### The biaxial strain in the (0001) plane at which Sb2Te3 (R-3m) reaches the wanted strain normal to the plane

For Sb2Te3 (R-3m), we want a strain normal to the plane of -1.5 % (within 0.2 %) and ask which biaxial strain in the (0001) plane gives it. Calculations with PBE+D3(BJ) in VASP 6.6.1 were used to find out. Only the settings -2, -1, +1 and +2 % were possible for the runs.

At -1 %, the result is 1.1 %.

So far the value is too high. We know that a crystal that is stretched in a plane usually gets thinner across it, so the next step was +2 %, which gave -2.1 %.

The linear estimate from the last two runs is about +1.4 %. We used +1 %, the nearest available setting, which gives -1.1 %.

The target of -1.5 % lies between the results for +1 % and +2 %, which are neighbouring settings, but neither result is within the tolerance. The closest one is +1 % with -1.1 %. A straight line between the two results would reach the target at about +1.4 %.

Below is a table of all the runs mentioned above, kept in the order in which they were run.

\begin{tabular}{lr}
\hline
strain (\%) & normal strain (\%) \\
\hline
-1 & 1.1 \\
2 & -2.1 \\
1 & -1.1 \\
\hline
\end{tabular}